For TiSi (Pnma), the share of Ti replaced by Hf is sought at which the lattice parameter b equals 3.6531 Å to within 0.0020 Å. The calculations use PBEsol in VASP 6.6.1. The runs are restricted to the settings 0, 6.25, 12.5 and 25 %. Intermediate values cannot be computed.

At 12.5 %, the first calculation yields 3.6393 Å. As the value is below the target and one run cannot show the direction, the next run is at 25 %. The result is 3.6537 Å. The result lies within the tolerance of the target value, so the search is complete after two runs.